**Strain along [11-20] under uniaxial stress needed for the target volume per atom of GaIn4Sb5 (R3m)**

Goal: the strain along [11-20] under uniaxial stress at which the volume per atom of GaIn4Sb5 (R3m) reaches 35.057 Å³, within 0.020 Å³. Calculations with PBE in VASP 6.6.1 answer this. Runs are possible only at -1, -0.5, 0, +0.5 and +1 %.

The first result, at 0 %, is 35.229 Å³.

So far the result is too high, and stretching a crystal usually gives it more volume. The search therefore moves to −1 %, giving 35.062 Å³.

This is close enough to the target, and the search ends after two runs.